# Determination of the biaxial strain in the (001) plane at which MgHgI4 (P-4m2) attains a target mean nearest-neighbour distance

The biaxial strain in the (001) plane at which the mean nearest-neighbour distance of MgHgI4 (P-4m2) reaches 2.8251 Å, within 0.0006 Å, was sought by calculations at the optB88-vdW level with SIESTA 5.4.2. Runs are available at -1.5, -0.75, 0, +0.75 and +1.5 % only.

A first calculation was made at +1.5 %, yielding 2.8277 Å. So far the result is too high. It is known that stretching a crystal usually moves its atoms apart. Accordingly, 0 % is chosen as the next setting, and 2.8221 Å is obtained. The last two results, joined by a straight line, place the target at about +0.80 %. At +0.75 %, the nearest setting available, 2.8249 Å was obtained. The target of 2.8251 Å is thus met within the tolerance, and the search is ended after three runs.

The runs are summarized below in chronological order.

```
strain (%),mean nearest-neighbour distance (Å)
1.5,2.8277
0,2.8221
0.75,2.8249
```